Which of 12 films with (10-10) faces has an ionisation energy of 5.163 eV, within 0.070 eV? The candidates were calculated one at a time with PBE in GPAW 26.7.0 to answer this. Previous calculations supply the band gap for all candidates, listed in the table that follows.

| candidate | crystal structure | film | band gap (eV) |
|---|---|---|---|
| MgTe(10-10) | P6_3mc | 8.0 Å | 2.010 |
| VGaC2(10-10) | P6_3mc | 14.3 Å | 0.247 |
| GaAlN2(10-10) | R-3m | 4.3 Å | 0.262 |
| SiC(10-10) | P6_3mc | 8.1 Å, H-capped | 2.745 |
| Si3Sn(10-10) | P-3m1 | 3.5 Å, H-capped | 1.136 |
| Pb3Te2Se(10-10) | P-3m1 | 15.8 Å | 0.618 |
| CuI(10-10) | wurtzite | 3.7 Å | 1.724 |
| ZnPbSeS(10-10) | P6_3mc | 3.4 Å | 1.433 |
| PbS(10-10) | P6_3mc | 7.1 Å | 0.909 |
| ZnS(10-10) | wurtzite | 6.7 Å | 2.341 |
| MgO(10-10) | wurtzite | 8.6 Å | 2.819 |
| Zn2SeS(10-10) | P6_3mc | 3.4 Å | 2.233 |

Since earlier results for films with (10-10) faces mostly pair a larger band gap with a higher ionisation energy, candidates were chosen with this in mind. The first candidate is MgTe(10-10), whose ionisation energy comes out as 5.655 eV. Being too high, the result leads to Si3Sn(10-10), a candidate with a smaller band gap of 1.136 eV. Its calculation gives 4.699 eV. A linear estimate from the two latest results places the target near a band gap of 1.560 eV, so ZnPbSeS(10-10), whose band gap of 1.433 eV is the closest among those remaining, is next. It gives 5.248 eV. Taken together, the results so far and the rule guiding the search place the sought crystal at a band gap between 1.136 eV and 1.433 eV. None of the untried candidates falls in that interval, so the search ends here without a match. The nearest result was that of ZnPbSeS(10-10), at 5.248 eV.